## Searching crystals that contain cadmium for a target Fermi velocity

The search covers 12 crystals that contain cadmium. The goal is a Fermi velocity of 10.16 ×10⁵ m/s within 0.30 ×10⁵ m/s, calculated for each candidate in turn with WC in FLEUR. The crystal structures were relaxed with PBE before these calculations.

The table below lists the mean atomic mass of every candidate, which is already known.

\begin{tabular}{lr}
\hline
candidate & mean atomic mass (u) \\
\hline
Li2CdPb (Heusler) & 83 \\
La2CdSn (Amm2) & 127 \\
LiMgCd (half-Heusler) & 48 \\
GaCdGeH (P3m1) & 64 \\
CdSnTe2 (R-3m) & 122 \\
Cd2TeS (P4/mmm) & 96 \\
LiCd (Fd-3m) & 60 \\
ZnCdTe2 (R-3m) & 108 \\
Cd2AsCl (R-3m) & 84 \\
La2CdGe (Amm2) & 116 \\
CdSnTeSe (R3m) & 109 \\
YCd2 (P6/mmm) & 105 \\
\hline
\end{tabular}

Among crystals that contain cadmium, those with a higher mean atomic mass mostly have a lower Fermi velocity in earlier results, and this guides our choice.

The search begins with CdSnTeSe. The calculation yields a Fermi velocity of 4.88 ×10⁵ m/s.

Too low, so you choose GaCdGeH, whose mean atomic mass is lower at 64 u. The calculation gives 9.30 ×10⁵ m/s.

The last two points suggest, on a straight line, a mean atomic mass of roughly 55 u. Among the remaining crystals LiCd is closest, at 60 u. Its result is 10.03 ×10⁵ m/s.

That matches the target of 10.16 ×10⁵ m/s, and the search ends after three runs.